We search 11 bismuth-doped crystals for a change in volume per atom of 3.0 %, within 0.2 %, calculating one candidate after another with PET-OMat-S in UPET. Here is the distance to the site's neighbours of each candidate, as found in earlier calculations.

| candidate | crystal structure | defect | mean distance to neighbours (Å) |
|---|---|---|---|
| Mg2Cd3Se5 | I-4m2 | Bi-doped, cell of 50 atoms | 2.8216 |
| Pb4Se3S | Pm-3m | Bi-doped, cell of 32 atoms | 3.0141 |
| Ta2Nb3C5 | R-3m | Bi-doped, cell of 40 atoms | 2.3889 |
| Li2S | Immm | Bi-doped, +3.6% biaxial strain in the (110) plane, cell of 24 atoms | 2.7239 |
| Pb5Se3S2 | C2/m | Bi-doped, cell of 30 atoms | 2.9501 |
| Si2Ge9C | P3m1 | Bi-doped, cell of 36 atoms | 2.7215 |
| Ti2TaSi3C6 | P3m1 | Bi-doped, cell of 36 atoms | 2.3435 |
| Si3GeC2 | P3m1 | Bi-doped, cell of 24 atoms | 2.3284 |
| TaNbC2 | P-3m1 | Bi-doped, cell of 32 atoms | 2.3607 |
| TiO2 | P4_2/mnm | Bi-doped, cell of 24 atoms | 2.2366 |
| Na3Sn | I4/mmm | Bi-doped, cell of 32 atoms | 3.4286 |

The choice follows a trend seen for bismuth-doped crystals. Earlier results show that a larger distance to the site's neighbours mostly comes with a smaller change in volume per atom.

1. We start with Bi-doped TiO2: 9.6 %.
2. That is too high, so the next pick has a larger distance to the site's neighbours: Bi-doped Pb5Se3S2, at 2.9501 Å. It gives 0.1 %.
3. From the last two results, a straight line gives a distance to the site's neighbours of about 2.7323 Å. Closest among the rest is Bi-doped Li2S at 2.7239 Å, which gives 2.6 %.
4. Drawing a line through the last two points, the target sits near a distance to the site's neighbours of 2.6877 Å. Bi-doped Si2Ge9C comes closest with 2.7215 Å and gives 2.9 %.

That matches the target 3.0 % within the tolerance, so this is the crystal we wanted.